At what share of Sr replaced by Ba does the lattice parameter c of Sr2I2O (Ibam) reach 6.8527 Å, within 0.0200 Å? Calculations with PBE in VASP are used to answer this. Only the settings 0, 25, 50, 75 and 100 % may be used for the runs.

The search begins at 25 %, which gives 6.6278 Å. The value falls short of the target. As one run does not reveal the direction, 50 % is tried next, giving 6.7497 Å. From the last two runs, a linear estimate puts the target at about 71 %. At 75 %, the nearest setting to this, the result is 6.8155 Å. A linear estimate from the last two results places the target near 89 %. The closest setting that can be used is 100 %, which yields 6.9096 Å. The search ends without a setting within the tolerance. Neighbouring settings 75 % and 100 % give results on either side of 6.8527 Å. Of these, 75 % is closer, with 6.8155 Å. Interpolating linearly places the target at about 85 %.

All runs are summarised in the table below, in chronological order.

```
share replaced (%)   c (Å)
25                  6.6278
50                  6.7497
75                  6.8155
100                 6.9096
```